The task is to find, among 13 crystals of space group R3m that contain nitrogen, a crystal whose bulk modulus is 208.5 GPa within 7.0 GPa. Each candidate is calculated in turn with PET-OMat-S, using UPET. The table below gives the formation energy of each candidate, taken from earlier calculations.

```
candidate	formation energy (eV/atom)
In5Sb3N2	0.2723
Ge2SnN4	0.1141
Al5Ga2N7	-1.1753
YSc3AlN5	-1.6951
Sc2AlIn2N5	-0.8596
Sc4Al2InN7	-1.3671
Al2GaIn2N5	-0.5670
Sc2AlGa2N5	-0.9987
TiMoHN	-0.7361
ZrTi2Nb2N5	-1.4260
Al4As2PN	-0.4676
GaBAsN	-0.2700
AlGaIn3N5	-0.2760
```

In earlier results for crystals of space group R3m that contain nitrogen, those with a higher formation energy have mostly had a lower bulk modulus, so we choose candidates with this in mind.

For the first candidate, In5Sb3N2, we obtain a bulk modulus of 41.3 GPa. To bring the value up, we move to Sc4Al2InN7, whose formation energy of -1.3671 eV/atom is lower. Its result is 198.0 GPa. Drawing a straight line through the two most recent results, we expect the target near a formation energy of -1.4770 eV/atom. The closest remaining candidate is ZrTi2Nb2N5, at -1.4260 eV/atom, which yields 267.2 GPa. Taking the results so far together with the rule that has guided the search, the crystal we are looking for should have a formation energy between -1.4260 eV/atom and -1.3671 eV/atom. None of the candidates not yet tried falls within that range, so the search ends here. The closest result was that of Sc4Al2InN7, at 198.0 GPa.